## Tuning the lattice parameter a of ReMoS4 (R3m) through the pressure

At what pressure does the lattice parameter a of ReMoS4 (R3m) reach 3.11 Å, within 0.01 Å? Calculations with vdW-DF-cx in SIESTA 5.4.2 answer the question. Runs were possible at a fixed set of values, namely 0, 1.5, 3 and 4.5 GPa.

We start at 1.5 GPa. The result is 3.14 Å.

The result is too high. Basic physics says that pressure usually shortens the lattice parameters. This makes 3 GPa the sensible next setting. It returns 3.13 Å.

The change went the right way without arriving. So the next run moves on to 4.5 GPa. It returns 3.11 Å.

This result is close enough to the target of 3.11 Å. The search is over after three runs.